# Dependence of the lattice parameter a of ZnCd2Te3 (C2) on share of Te replaced by S

The aim is the share of Te replaced by S giving ZnCd2Te3 (C2) a lattice parameter a of 14.231 Å, within 0.070 Å, found by Stillinger-Weber calculations in LAMMPS. The runs are restricted to 0, 16.7, 50, 83.3 and 100 %.

At 83.3 % the result is 13.010 Å. The value is too low, and one run does not show which way to go, so 50 % is tried next: 13.613 Å. A straight line through the last two runs reaches the target at about 16 %, and the nearest available setting, 16.7 %, gives 13.934 Å. Going further in the same direction, the run at 0 % gives 14.205 Å. This meets the target within the tolerance and concludes the search.

All runs are summarized below in the order in which they were carried out.

```json
[
  {"share replaced (%)": 83.3, "a (Å)": 13.010},
  {"share replaced (%)": 50, "a (Å)": 13.613},
  {"share replaced (%)": 16.7, "a (Å)": 13.934},
  {"share replaced (%)": 0, "a (Å)": 14.205}
]
```